For AlGa2InSb4 (R3m), which strain along [0001] under uniaxial stress gives a mean nearest-neighbour distance of 2.71 Å, to within 0.01 Å? Calculations with r2SCAN, run in the unnamed code, will tell us. The runs are restricted to -3, -1.5, 0, +1.5 and +3 %, and no other settings can be used.

We start at 0 %, which gives 2.68 Å. Our value is too low. It is known that stretching a crystal usually moves its atoms apart, so the search continues with +1.5 %. This gives 2.69 Å.

A straight line through the last two runs reaches the target at about +4.5 %. The nearest available setting is +3 %, which gives 2.71 Å. This is within the tolerance, so the search stops here.